Aim: find among 10 crystals that contain bismuth one whose elastic constant C12 is 36.81 GPa, within 3.00 GPa. Candidates are run one by one with PBEsol in CP2K.

For each candidate, the formation energy from previous calculations is listed below.

| candidate | structure | formation energy (eV/atom) |
|---|---|---|
| HfAlTlBi2 | P-4m2 | 0.152 |
| NbSiBi | P4/nmm | -0.244 |
| InBiN2 | P4/mmm | 0.538 |
| Cs5Sr2Bi3 | I4/mmm | -0.508 |
| Bi2SbTe3 | P-3m1 | -0.056 |
| CdGeBiN | P3m1 | 0.371 |
| Ca6SiBiN2 | Fm-3m | -0.889 |
| VFeBi | half-Heusler | 0.288 |
| K5Sr2Bi3 | I4/mmm | -0.524 |
| AlInBiP | R3m | -0.068 |

For crystals that contain bismuth, earlier data show a higher elastic constant C12 mostly accompanying a higher formation energy. That trend informs which candidate comes next.

First up is Ca6SiBiN2, which gives 29.41 GPa.

Too low. Moving to a higher formation energy, we try K5Sr2Bi3 (-0.524 eV/atom), which gives 10.45 GPa.

The result for K5Sr2Bi3 moved away from the target, against the rule of thumb, so formation energy is not all that counts. The search goes on. Since that is too low, AlInBiP is run next for its higher formation energy (-0.068 eV/atom). It gives 35.42 GPa.

That matches the target of 36.81 GPa. Search closed after three runs.